We calculate the in-plane stress of MgGeN2 (R3m) with PBEsol in GPAW at several values of the biaxial strain in the (0001) plane until it equals -2.57 GPa within 0.50 GPa. Only the settings -1.5, -0.75, +0.75 and +1.5 % are available for runs.

The first run, at +0.75 %, gives 2.43 GPa. Value too high. Since more stretching needs more tensile stress, next: -0.75 %, giving -2.59 GPa. -0.75 % meets the target with -2.59 GPa. Total: two runs. An interpolation between the runs gives about -0.744 % for exactly -2.57 GPa.